### A computational search of crystals of space group Pmc2_1 that contain nitrogen for a specified formation energy

The formation energy is to be calculated, candidate by candidate, for 10 crystals of space group Pmc2_1 that contain nitrogen until one matches -0.29 eV/atom within 0.04 eV/atom. All runs use PBEsol in VASP.

For each candidate, the volume per atom is known from earlier calculations and is listed below.

<table>
<tr><th>candidate</th><th>volume per atom (Å³)</th></tr>
<tr><td>YGaN2</td><td>14.20</td></tr>
<tr><td>Al2PN</td><td>14.72</td></tr>
<tr><td>AlCoNO</td><td>10.70</td></tr>
<tr><td>GaInN2</td><td>13.29</td></tr>
<tr><td>Zn3WN4</td><td>12.45</td></tr>
<tr><td>AlGaSbN</td><td>18.20</td></tr>
<tr><td>MgAlNO</td><td>11.16</td></tr>
<tr><td>AlGaPN</td><td>15.05</td></tr>
<tr><td>AlTlPN</td><td>18.05</td></tr>
<tr><td>AlBN2</td><td>8.05</td></tr>
</table>

Guided by earlier results for crystals of space group Pmc2_1 that contain nitrogen, in which the formation energy is mostly higher where the volume per atom is larger, the search proceeds accordingly. For MgAlNO, the first candidate, the formation energy comes out as -2.04 eV/atom. Since the value lies below the target, we choose AlGaSbN, a crystal with a larger volume per atom (18.20 Å³). It returns -0.27 eV/atom. No further candidates need to be examined, since this crystal meets the tolerance.